### Searching crystals that contain cadmium for a target longitudinal speed of sound

The search is among 9 crystals that contain cadmium. The target is a longitudinal speed of sound of 3.98 km/s, within 0.10 km/s. Calculations are made singly, with SevenNet-0 in SevenNet. Earlier work provides mean nearest-neighbour distance for each candidate, as listed in the following table.

| candidate | structure | mean nearest-neighbour distance (Å) |
|---|---|---|
| V3CdN | Pm-3m | 2.1591 |
| CdGeN2 | P2_1/c | 1.9688 |
| CdSnO3 | R32 | 2.1406 |
| Cd3PbTe4 | R3m | 2.9006 |
| Cd5S4O | I-4m2 | 2.4814 |
| MgCdSe2 | P-4m2 | 2.6244 |
| Zn2Cd2SeS3 | P3m1 | 2.4404 |
| Cd2Co6CN | P4/mmm | 2.0446 |
| ZnCd2HgTe4 | P3m1 | 2.8032 |

Earlier results are available for crystals that contain cadmium. They show that those with a larger mean nearest-neighbour distance mostly have a lower longitudinal speed of sound, and the candidates are chosen accordingly.

The first candidate is V3CdN. Its longitudinal speed of sound comes out as 6.34 km/s.

The value is too high. The next candidate, ZnCd2HgTe4, has a larger mean nearest-neighbour distance (2.8032 Å). For it, 2.87 km/s is obtained.

A linear estimate points to a mean nearest-neighbour distance of about 2.5972 Å. Among the remaining crystals, MgCdSe2 is closest (2.6244 Å). For it, 3.91 km/s is found.

This is the crystal that was looked for, and the search ends.